This workflow looks for the biaxial strain in the (0001) plane that brings the strain normal to the plane of ZrTaNb2N4 (P3m1) to -1.22 %, allowing a deviation of 0.10 %, and answers the question with r2SCAN calculations in VASP 6.6.1. No runs can be made between the listed settings, which are -2.4, -1.2, +1.2 and +2.4 %.

Starting at -2.4 %, the workflow obtains 1.17 %. The latest result is too high. The next setting is taken from the side indicated by the fact that a crystal that is stretched in a plane usually gets thinner across it, so the search proceeds to -1.2 %, where the value is 0.56 %.

From the last two points, a linear estimate places the target at roughly +2.3 %. The run at +2.4 %, the closest setting on offer, returns -1.15 %. This result lies within the tolerance around the target of -1.22 %, so the search stops here after three runs.